The goal is to find which of 15 crystals that contain zirconium has a volume per atom of 30.7 Å³, within 0.6 Å³. The volume per atom is calculated with PET-MAD-S 1.6 in UPET 0.3.1, one candidate at a time.

The mean atomic mass is already known for every candidate. It is listed in the table below.

```
candidate,structure,mean atomic mass (u)
Zr3Mo2N5,R-3m,53.56
ZrTiV4Si12,P2,37.77
Ca2ZrHfTe6,P2_1/c,111.55
ZrC,P6_3/mmc,51.62
Zr4AlN3,P6_3/mmc,54.24
Zr4GeP7,Pm,54.53
ZrHf3N4,Cmmm,85.34
ZrTiS4,Pc,44.56
ZrSiO4,P2/c,30.55
Zr4As4C,I4/mmm,75.18
ZrHfS4,Imma,66.33
ZrSi4GeN8,I-4,27.73
ZrNbGe4,F222,79.11
Zr2SiPb,Pmn2_1,104.43
ZrPt3Si3Ge,Pm,104.17
```

We use a trend to guide the search. For crystals that contain zirconium, earlier results link a higher mean atomic mass to a larger volume per atom in most cases.

1. The first candidate is ZrC. Its volume per atom comes out as 15.6 Å³.
2. Since the value is too low, the search moves to a higher mean atomic mass. The next candidate is Ca2ZrHfTe6, with 111.55 u. It gives 31.1 Å³.

The target of 30.7 Å³ is met within the tolerance. The search over crystals took two runs.